**Locating the strain along [110] under uniaxial stress at which ScHf4N5 (I4/m) attains a target density**

For ScHf4N5 (I4/m), we seek the strain along [110] under uniaxial stress that yields a density of 12.28 g/cm³ to within 0.01 g/cm³, by means of PBEsol calculations in CP2K 2026.2. No settings other than -3, -2, -1 and 0 % were included in the calculations.

The first calculation, at 0 %, gives 12.22 g/cm³. The present value is too low. Because stretching a crystal usually lowers its density, the appropriate next setting is -2 %, and this yields 12.36 g/cm³. A straight line through the last two runs reaches the target at approximately -0.9 %. The nearest available setting, -1 %, gives 12.29 g/cm³. The target of 12.28 g/cm³ is reached at -1 %, where the value is 12.29 g/cm³. In total, three runs were needed.